The formation energy of crystals of space group Pmm2 and the choice of a candidate

Here the task is to find, among 12 crystals of space group Pmm2, a crystal with a formation energy of -3.33 eV/atom, within 0.10 eV/atom. The formation energy is calculated in VASP with LAK, candidate by candidate.

The mean atomic mass of each candidate is already known and is listed below.

\begin{tabular}{lr}
\hline
candidate & mean atomic mass (u) \\
\hline
KYSO & 44.0 \\
PtRu3 & 124.6 \\
KScZr2O6 & 36.2 \\
VWC2 & 64.7 \\
BaSn2PbO6 & 67.8 \\
KScTi2O6 & 27.6 \\
TaWC2 & 97.2 \\
Al4SbAs3 & 56.8 \\
KScSn2O6 & 41.7 \\
CdPbSeS & 107.7 \\
NbWC2 & 75.2 \\
Ba2ScTaO6 & 59.7 \\
\hline
\end{tabular}

Among crystals of space group Pmm2, a higher mean atomic mass has mostly gone together with a higher formation energy in earlier results, and the choice of candidates follows this trend.

Al4SbAs3 is taken first, with a result of -0.47 eV/atom. This is too high, so a crystal with a lower mean atomic mass comes next: KScTi2O6, with a mean atomic mass of 27.6 u. It gives -3.30 eV/atom. The value matches -3.33 eV/atom within the tolerance, so this is the crystal sought.